The search covers 10 elemental crystals, and ends when a candidate with a Drude plasma energy of 6.6 eV, within 0.1 eV, is found. Each optB86b-vdW calculation is done in VASP.

The Fermi velocity of each candidate, known from earlier calculations, is listed below.

```
candidate	structure	mean Fermi velocity (×10⁵ m/s)
Ir	fcc	7.78
Os	hcp	7.80
Hf	bcc	4.02
Ti	fcc	3.51
Ag	fcc	14.10
Pb	bcc	12.99
Hf	hcp	3.58
Pb	fcc	13.86
Cu	fcc	11.09
Hf	fcc	4.72
```

Earlier results for elemental crystals show that those with a higher Fermi velocity mostly have a higher Drude plasma energy, which guides the choice of candidate.

1. Starting with Hf (hcp), the result is 4.2 eV.
2. Since this lies below the target, the next candidate is Os, with a higher Fermi velocity of 7.80 ×10⁵ m/s. It gives 8.5 eV.
3. The last two results, joined by a straight line, reach the target at a Fermi velocity of approximately 5.94 ×10⁵ m/s. The next candidate is therefore Hf (fcc) (4.72 ×10⁵ m/s), giving 6.5 eV.

With this result the crystal sought has been found, and the search ends.